We search 13 crystals of space group P2 for a shear modulus of 39 GPa, within 2 GPa, running MACE-MPA-0+D3(BJ) in MACE 0.3.16 on a single candidate at each step. From earlier calculations, the volume per atom of every candidate is already known:

```
candidate	volume per atom (Å³)
KNa5Sb2O8	12.886
Lu2TaNbO8	11.786
In8As5P3	27.566
HfSi2SnO8	11.067
La2TaNbO8	13.810
Y2TaSbO8	12.627
Hf2TiSnO8	13.379
Sc2TaNbO8	11.791
Al8As5P3	21.705
ScTa2InO8	12.034
K5NaSb2O8	16.066
K3Na3Sb2O8	14.809
AlGa5SbAs5	23.682
```

For crystals of space group P2, earlier results indicate that the volume per atom and the shear modulus mostly move in opposite directions. The search therefore picks candidates by their volume per atom.

1. For the first candidate, HfSi2SnO8, the calculation yields a shear modulus of 76 GPa.
2. To bring the result down toward the target, we choose a larger volume per atom: AlGa5SbAs5 with 23.682 Å³, giving 33 GPa.
3. A straight line through the last two results puts the target at a volume per atom of about 21.922 Å³. Of the remaining candidates, Al8As5P3 comes nearest (21.705 Å³) and gives 38 GPa.

This crystal is the one the search looks for, so the search ends here.